**Screening crystals that contain aluminium for a chosen formation energy**

This search covers 10 crystals that contain aluminium. The target is a formation energy of −0.55 eV/atom, within 0.02 eV/atom, and each candidate gets its own PBEsol run in SIESTA 5.4.2. Here is the mean nearest-neighbour distance of each candidate, taken from earlier calculations.

| candidate | structure | mean nearest-neighbour distance (Å) |
|---|---|---|
| AlInO3 | R3m | 1.95 |
| CaZrAl8 | C2/m | 2.73 |
| TiAlCoNi | P4mm | 2.49 |
| AlGaIn4P6 | Cm | 2.47 |
| AlAg | CsCl type | 2.77 |
| LaAl2Co | Cmmm | 2.62 |
| Al2SbAs | P-6m2 | 2.70 |
| AlGaAg2Te4 | I-4 | 2.67 |
| AlCoNiPt | Pmmm | 2.58 |
| AlCo2Si2 | P-3m1 | 2.28 |

Earlier results for crystals that contain aluminium show that a larger mean nearest-neighbour distance mostly goes with a higher formation energy. This guides the choice.

First candidate: Al2SbAs, with −0.12 eV/atom. This is too high, so we pick a crystal with a smaller mean nearest-neighbour distance: AlCoNiPt, at 2.58 Å. It gives −0.45 eV/atom. A line through the last two points suggests a mean nearest-neighbour distance of roughly 2.54 Å. Among those left, TiAlCoNi is closest at 2.49 Å and gives −0.54 eV/atom. This crystal is the one we were looking for.